This search looked for a formation energy of -2.3738 eV/atom, within 0.1000 eV/atom, among 12 crystals of 5 elements. The formation energy was computed candidate by candidate with MACE-MPA-0+D3(BJ) in MACE 0.3.16. Values of mean nearest-neighbour distance for all candidates were available from earlier calculations and are tabulated below.

```
candidate             mean nearest-neighbour distance (Å)
Zn4SiGeSn2O12 (R3)                                 1.9127
Ba3SrTaNbO9 (P3m1)                                 2.1873
BaZr2TiPb2O9 (P3m1)                                2.1372
Bi2Sb6Te6SeS5 (Pm)                                 2.8800
Sr4ZrHf2TiO12 (P4/m)                               2.1459
Ba6Na2BiAsO12 (R-3)                                2.2255
MgAlGa3CdO8 (R3m)                                  1.9733
GaIn3Te2SeS (P3m1)                                 2.6624
KHfTiBiO6 (F-43m)                                  2.1341
CaLiSiHO4 (P2_1)                                   1.5871
GaIn3Te2SeS (Cm)                                   2.6414
Al3Ga2InAs5P (Cm)                                  2.4285
```

Earlier results for crystals of 5 elements showed that those with a larger mean nearest-neighbour distance mostly had a higher formation energy. This trend guided the choice of candidates. The first candidate was GaIn3Te2SeS (Cm), with a calculated formation energy of -0.4047 eV/atom. Since the value exceeded the target, BaZr2TiPb2O9 was chosen for its smaller mean nearest-neighbour distance of 2.1372 Å. Its result was -2.8568 eV/atom. From the last two points, a straight line gave about 2.2365 Å for the mean nearest-neighbour distance at the target. Ba6Na2BiAsO12, with 2.2255 Å, was nearest among those left and gave -2.3649 eV/atom. With this result inside the tolerance, the crystal was identified and no further candidates were examined. The search used three runs.